Searching crystals that contain nitrogen for a target band gap

The goal is a band gap of 1.2 eV, within 0.1 eV, among 12 crystals that contain nitrogen. Each candidate is calculated in turn, using r2SCAN+SOC in VASP 6.6.1. Prior to these calculations, each structure was relaxed using PBEsol.

The candidates and their known mean atomic masses are as follows.

| candidate | structure | mean atomic mass (u) |
|---|---|---|
| ScAl2N3 | P3m1 | 23.5 |
| InN | rock salt | 64.4 |
| NdCN2F | Cmcm | 40.7 |
| HfTiNbN3 | I4mm | 60.2 |
| GaInN2 | R3m | 53.1 |
| BiCN2F | Cmcm | 53.6 |
| TaN | NiAs type | 97.5 |
| FeN | I4/mmm | 34.9 |
| Hf5GeN8 | F-43m | 76.9 |
| LaCN2F | Cmcm | 39.6 |
| MoN | rock salt | 55.0 |
| ScInN2 | P3m1 | 46.9 |

The choice is guided by earlier results for crystals that contain nitrogen: where the mean atomic mass is higher, the band gap is mostly smaller.

1. We start with InN, which gives 0.5 eV.
2. With the result too low, we turn to GaInN2, which has a lower mean atomic mass (53.1 u). Result: 0.6 eV.
3. The value lies below the target. Next is NdCN2F, whose mean atomic mass of 40.7 u is lower, and it gives 1.3 eV.

Here the search ends, since this is the crystal that was looked for.